**Search among crystals that contain antimony for a given band gap**

Goal: a band gap of 0.744 eV, within 0.020 eV, among 9 crystals that contain antimony. One candidate per run, calculated with G0W0@PBE in VASP 6.6.1. Crystal structures come from a prior relaxation with r2SCAN.

Candidates and their known mean atomic mass:

```
candidate,structure,mean atomic mass (u)
AlGa2SbAs2,Cm,73
K3Sb,P6_3/mmc,60
SrMgCdBiSb,P3m1,111
Ga4SbAs2P,P-42m,73
Na3SbSeS3,R3m,46
Al2Ga2SbP3,Pm,51
AlInSbP,Pmm2,74
Li2CuSb,F-43m,50
Al3GaSbAs2P,Pm,57
```

Among crystals that contain antimony, earlier results show that a higher mean atomic mass mostly goes with a smaller band gap. This guides the choice of candidates.

K3Sb comes first and gives 0.776 eV.

Too high. A candidate with a higher mean atomic mass is next, AlGa2SbAs2 (73 u), which gives 1.334 eV.

Against the rule of thumb, AlGa2SbAs2 moved the result away from the target. Mean atomic mass alone does not decide, and the search goes on. Next, with a higher mean atomic mass: AlInSbP (74 u), giving 0.730 eV.

With this crystal the target 0.744 eV is met, and the search ends after three runs.